### A search of sheets that contain bromine for a given minimum direct gap

Problem: find one of 13 sheets that contain bromine with a minimum direct gap of 2.502 eV, allowing 0.200 eV. Calculations use PBE+D3(BJ) in VASP 6.6.1, one candidate at a time. For each candidate, the mean nearest-neighbour distance from earlier calculations is:

```json
[
  {"candidate": "LiBiBr4", "form": "2 layers", "mean nearest-neighbour distance (Å)": 2.784},
  {"candidate": "WPBr", "form": "single layer", "mean nearest-neighbour distance (Å)": 2.513},
  {"candidate": "NbInP2Br2", "form": "2 layers", "mean nearest-neighbour distance (Å)": 2.532},
  {"candidate": "MgZnBr4", "form": "3 layers", "mean nearest-neighbour distance (Å)": 2.640},
  {"candidate": "PtPBr", "form": "single layer", "mean nearest-neighbour distance (Å)": 2.480},
  {"candidate": "MgBr2", "form": "4 layers", "mean nearest-neighbour distance (Å)": 2.671},
  {"candidate": "As4P3Br3", "form": "2 layers", "mean nearest-neighbour distance (Å)": 2.498},
  {"candidate": "SrPbI2Br2", "form": "2 layers", "mean nearest-neighbour distance (Å)": 3.118},
  {"candidate": "BiSbBr6", "form": "3 layers", "mean nearest-neighbour distance (Å)": 2.835},
  {"candidate": "Hf2BrN2Cl", "form": "2 layers", "mean nearest-neighbour distance (Å)": 2.344},
  {"candidate": "Mg2Br3Cl", "form": "2 layers", "mean nearest-neighbour distance (Å)": 2.603},
  {"candidate": "Re3Te2Se2Br", "form": "2 layers", "mean nearest-neighbour distance (Å)": 2.571},
  {"candidate": "SrIBr", "form": "single layer", "mean nearest-neighbour distance (Å)": 3.142}
]
```

Earlier results for sheets that contain bromine show that those with a larger mean nearest-neighbour distance mostly have a larger minimum direct gap. This guides the choice of the next candidate.

A first calculation, for SrIBr, yields a minimum direct gap of 4.491 eV. The value exceeds the target, so the choice moves to a smaller mean nearest-neighbour distance. BiSbBr6 (2.835 Å) gives 2.438 eV. The search therefore ends with this crystal.